**A crystal with a target formation energy among crystals of four elements**

The target is a formation energy of -2.12 eV/atom, within 0.10 eV/atom, among 10 crystals of four elements. Each candidate's formation energy is calculated in turn with LDA in GPAW 26.7.0. Below is the mean atomic mass of each candidate, which is already known.

```
candidate,mean atomic mass (u)
KScNb2O6 (I-42m),36.59
AlInCu2O4 (C2/m),41.61
TaInPb2O6 (P4/mmm),80.62
Ta3Co3Si2Ge (P-6),94.27
SbAsTe2Se (R3m),106.17
Ba2TiSnO6 (P4/mmm),53.72
Sr3HfTi2O9 (P-3m1),45.41
LaSc2BiO6 (P-3m1),53.38
TiAlRuW (F-43m),89.94
Zn2InAgSe4 (Pm),83.67
```

Earlier results for crystals of four elements show that those with a higher mean atomic mass mostly have a higher formation energy. I used this to choose the candidates.

First candidate: Zn2InAgSe4, giving -0.47 eV/atom.

Above the target. LaSc2BiO6 has a lower mean atomic mass, 53.38 u, and gives -3.18 eV/atom.

The value is too low, so a higher mean atomic mass is needed. TaInPb2O6, at 80.62 u, gives -2.08 eV/atom.

This is the crystal I was looking for, so the search ends here.